## Tuning the density of Be2Si (Fm-3m) through the pressure

At which pressure does the density of Be2Si (Fm-3m) come to 2.40 g/cm³, within 0.04 g/cm³? Calculations with PBE in the unnamed plane-wave code answer this. No values are stored for settings other than -2, -1, 0, 1.8, 4.2, 9, 18, 30, 45 and 60 GPa.

A first calculation at 0 GPa yields 2.08 g/cm³. So far the result is too low, and pressure raises the density. This points to 4.2 GPa as the next setting. It gives 2.16 g/cm³. A linear estimate from the previous two runs gives about 16.8 GPa. Next comes 18 GPa, the nearest available setting, with 2.39 g/cm³. That result is close enough to 2.40 g/cm³, and the search stops after three runs.